The target is a shear modulus of 135.84 GPa, within 5.00 GPa. There are 15 crystals that contain niobium to choose from. Candidates are calculated one by one, using PET-OMat-S in UPET 0.3.1.

For each candidate, the volume per atom has already been calculated. The values are collected below.

| candidate | structure | volume per atom (Å³) |
|---|---|---|
| HfTiNbVN4 | P2/m | 10.44 |
| TaNbCo4 | R-3m | 12.63 |
| Nb2Co3Ni | P6_3/mmc | 12.78 |
| TaNb4W8Mo | Amm2 | 16.80 |
| Ta4NbC4 | I4/m | 12.33 |
| TaNb2CN2 | Amm2 | 11.25 |
| NbVC2 | P-6 | 11.12 |
| Ti3Nb3SiGe2 | P-62m | 16.40 |
| NbPbO3 | cubic perovskite | 13.88 |
| Ta2NbCrP4 | Pmn2_1 | 15.23 |
| TiNbN2 | P3m1 | 12.83 |
| NbV2FeO8 | C2/m | 10.96 |
| NbRh3 | Cu3Au type | 14.81 |
| Cs4NbBiBr12 | R-3m | 41.93 |
| HfNb4N5 | C2/m | 11.24 |

Earlier results for crystals that contain niobium show a trend. Those with a larger volume per atom mostly have a lower shear modulus. This guides the choice.

The search begins with NbVC2. The shear modulus is 94.93 GPa. The value is too low. The next crystal, HfTiNbVN4, has a smaller volume per atom: 10.44 Å³. It gives 134.41 GPa. That is close enough to 135.84 GPa. So this crystal is the answer. It took two runs.